**Target volume per atom for SnH20Se2C8Cl4 (P2_1/c): search over pressure**

For SnH20Se2C8Cl4 (P2_1/c), the pressure is varied until the volume per atom comes to 10.54 Å³ within 0.06 Å³. Runs use the unnamed code with rVV10. Runs are possible only at 0, 0.5, 1 and 2 GPa.

A first run at 0 GPa yields 11.67 Å³. The current value is too high. Since pressure lowers the volume per atom, the next run uses 1 GPa, which gives 10.98 Å³. Drawing a straight line through the last two runs puts the target at about 1.64 GPa. The run at 2 GPa, nearest to it, gives 10.51 Å³. The target is met at 2 GPa, with 10.51 Å³.